I tried to identify which of 13 crystals that contain chlorine has a density matching 4.06 g/cm³ within 0.10 g/cm³. For this I ran PBE calculations in Quantum ESPRESSO 7.5, one candidate at a time. Before calculating anything, I listed the known mean atomic mass of every candidate.

| candidate | mean atomic mass (u) |
|---|---|
| CsKSnCl6 (F-43m) | 56 |
| Cs2PtI3Cl3 (R3m) | 105 |
| Mg2PCl (P3m1) | 29 |
| CuAg2TeS3Cl (Cm) | 67 |
| Hg2PCl (R3m) | 117 |
| Be2GaN2Cl (P-6m2) | 25 |
| MgH4BrClO2 (Cm) | 20 |
| Ba3CaCl8 (Pm-3m) | 61 |
| Na4HCl3 (Pm-3m) | 25 |
| ZnCl2 (I-42d) | 45 |
| LaCl3 (P6_3/m) | 61 |
| NaLiCl2 (P4/mmm) | 25 |
| Y4BrCl3O4 (I4mm) | 50 |

Among crystals that contain chlorine, a higher mean atomic mass mostly goes with a higher density, according to earlier results. This helped me decide which candidate to try.

For ZnCl2, the first candidate, I got a density of 2.65 g/cm³. Since the result was below the target, I moved to a higher mean atomic mass and tried CuAg2TeS3Cl (67 u), which gave 4.67 g/cm³. This was too high, so I chose a crystal with a lower mean atomic mass next: Y4BrCl3O4, whose mean atomic mass is 50 u. It gave 4.04 g/cm³. This crystal is the one I was looking for, so the search ended there.